At what strain along [001] under uniaxial stress does the density of Mg3Al2N4 (C2/c) come to 3.031 g/cm³, within 0.004 g/cm³? To answer this, we carried out PBE calculations with VASP. Only the settings -3, -1.5, 0, +1.5 and +3 % are accessible in these calculations.

The first run, at 0 %, gives 3.053 g/cm³. Our value is too high. We know that stretching a crystal usually lowers its density, so the next setting to try is +1.5 %, and it yields 3.030 g/cm³. This value is close enough to the target of 3.031 g/cm³, and no further runs are needed.